**ThCr2B6 (Immm): choosing the strain along [001] under uniaxial stress to obtain a given volume per atom**

Calculations with the unnamed code, using r2SCAN, are employed to determine the strain along [001] under uniaxial stress at which the volume per atom of ThCr2B6 (Immm) equals 9.321 Å³ to within 0.008 Å³. Calculations are, however, available only at -3, -2, -1 and 0 %, so the answer must be drawn from these settings alone.

The first run, at −1 %, gives 9.377 Å³.
It is known that stretching a crystal usually gives it more volume. As the result obtained so far is too high, the search moves accordingly to −3 %, where the value is 9.268 Å³.
On a linear estimate, the target should be met at approximately −2.0 %. The closest setting on offer is −2 %, and there the result is 9.322 Å³.
As this is within the tolerance of the target, the search is complete, having required three runs in all.